## Searching films with (010) faces that contain oxygen for a target electron affinity

Among 12 films with (010) faces that contain oxygen, we look for an electron affinity of 4.48 eV within 0.10 eV, computing each candidate with HSE06 in VASP. A relaxation with PBE precedes these calculations and fixes the structures.

Before the search starts, we list the band gap of each candidate from earlier calculations.

```json
[
  {"candidate": "LaBO3(010)", "crystal structure": "P2_1/m", "film": "7.7 Å", "band gap (eV)": 5.30},
  {"candidate": "SiGeO4(010)", "crystal structure": "P2_12_12", "film": "7.0 Å", "band gap (eV)": 4.47},
  {"candidate": "TiSiO4(010)", "crystal structure": "Cmmm", "film": "15.9 Å", "band gap (eV)": 2.41},
  {"candidate": "SiO2(010)", "crystal structure": "–", "film": "9 Å, O at the surface", "band gap (eV)": 3.23},
  {"candidate": "Si4SeO7(010)", "crystal structure": "–", "film": "9 Å, Se at the surface", "band gap (eV)": 1.73},
  {"candidate": "Al2CO(010)", "crystal structure": "Ima2", "film": "7.8 Å", "band gap (eV)": 1.50},
  {"candidate": "MgZn2CdO4(010)", "crystal structure": "Amm2", "film": "8.0 Å", "band gap (eV)": 0.62},
  {"candidate": "SiCO4(010)", "crystal structure": "–", "film": "8 Å, O at the surface", "band gap (eV)": 7.58},
  {"candidate": "SiGeN2O(010)", "crystal structure": "Cm", "film": "4.5 Å", "band gap (eV)": 1.87},
  {"candidate": "HfTiO4(010)", "crystal structure": "P2_1/m", "film": "3.6 Å", "band gap (eV)": 5.43},
  {"candidate": "Si4SO7(010)", "crystal structure": "–", "film": "9 Å, S at the surface", "band gap (eV)": 2.22},
  {"candidate": "Si2TeC2O7(010)", "crystal structure": "–", "film": "8 Å, Te at the surface", "band gap (eV)": 2.57}
]
```

Among films with (010) faces that contain oxygen, a larger band gap has mostly gone together with a smaller electron affinity in earlier results, and the search makes use of this. For Si4SeO7(010), the first candidate, we obtain an electron affinity of 4.59 eV. The result lies above the target. We move to a larger band gap and choose SiGeN2O(010) (1.87 eV), which yields 5.24 eV. For SiGeN2O(010) the value moves the wrong way. The band gap guides the search only in part, and we continue. To lower the result, we pick SiO2(010), whose band gap is larger at 3.23 eV. The calculation gives 4.48 eV. The result lies within the tolerance. We take this crystal as the answer and end the search.